The pressure is sought at which WTe2 (P4_2/mnm) has a density of 9.75 g/cm³, within 0.09 g/cm³, using calculations with PBEsol in the unnamed plane-wave code. Runs could be performed at -2, -1, 0, 1.8, 4.2, 9, 18, 30 and 60 GPa and at no other settings.

Starting at 0 GPa, the result is 9.37 g/cm³. Since pressure raises the density and the present value is too low, 4.2 GPa is the natural next setting. It yields 9.77 g/cm³.

This is close enough to the target, and two runs suffice. Interpolation between the runs puts exactly 9.75 g/cm³ at about 3.99 GPa.